Searching crystals that contain silicon for a chosen minimum direct gap

Among 14 crystals that contain silicon, which has a minimum direct gap of 2.140 eV? We accept a deviation of 0.200 eV. The minimum direct gap comes from LDA calculations in PySCF 2.15.1, one candidate at a time. All crystal structures had been relaxed with r2SCAN before these calculations. The candidates and their known mean atomic mass are as follows.

| candidate | mean atomic mass (u) |
|---|---|
| Zr2Si3C5 (P3m1) | 33 |
| Si11Ge (P3m1) | 32 |
| SiC (zinc blende) | 20 |
| Si3Ge5 (P3m1) | 56 |
| Si3Sn (Pmn2_1) | 51 |
| SiSn3C4 (P-43m) | 54 |
| SiC (P4_2/mnm) | 20 |
| SiGe5 (P3m1) | 65 |
| SiS2 (P3_221) | 31 |
| SiO2 (P3_221) | 20 |
| Si3N4 (Fd-3m) | 20 |
| ZnSiP2 (P-4m2) | 39 |
| SiSe2 (P3_221) | 62 |
| SiGe (Pnnm) | 50 |

Among crystals that contain silicon, those with a higher mean atomic mass mostly have a smaller minimum direct gap, according to earlier results. The search follows this.

1. ZnSiP2 is tried first. Its minimum direct gap is 0.723 eV.
2. Since the value is too low, the next candidate has a lower mean atomic mass. That is SiC (zinc blende), with 20 u. Its result is 4.575 eV.
3. The last two results, joined by a straight line, point to a mean atomic mass of about 32 u. Nearest among the remaining crystals is Si11Ge, with 32 u. Its result is 0.870 eV.
4. Assuming a straight line through the last two results, the target lies at a mean atomic mass of about 28 u. We pick SiS2, whose mean atomic mass of 31 u is closest, and get 2.525 eV.

No crystal was found. Judging by the results and the search rule, the wanted mean atomic mass lies between 31 u and 32 u. Every untried candidate falls outside this window. The nearest value came from SiS2, with 2.525 eV.